Looking among crystals of space group C2/m for one with a given band gap

The aim is to find, among 10 crystals of space group C2/m, a crystal whose band gap is 4.28 eV to within 0.20 eV. Each candidate is calculated in turn with PBEsol using GPAW 26.7.0.

From earlier calculations, the formation energy of each candidate is already known:

```
candidate  formation energy (eV/atom)
Al6Ga                          0.0043
AlFeSb2O6                     -1.5167
MnBiSe2I                      -0.4062
Ta6C5                         -0.7068
Ba2Ca5                         0.0265
Y2C3N6                        -0.8532
Cd4Te3Se                      -0.2998
CaCdF4                        -3.0455
LaLuO3                        -3.4524
Y2Ge2O7                       -2.6600
```

Earlier results for crystals of space group C2/m show that those with a higher formation energy mostly have a smaller band gap, which helps guide the choice of the next candidate. Starting with MnBiSe2I, the calculation gives 0.31 eV. The result is too low, so a crystal whose formation energy is lower comes next. That is CaCdF4 (-3.0455 eV/atom), which gives 4.24 eV. This crystal fits the requirement, so no further candidates need to be checked.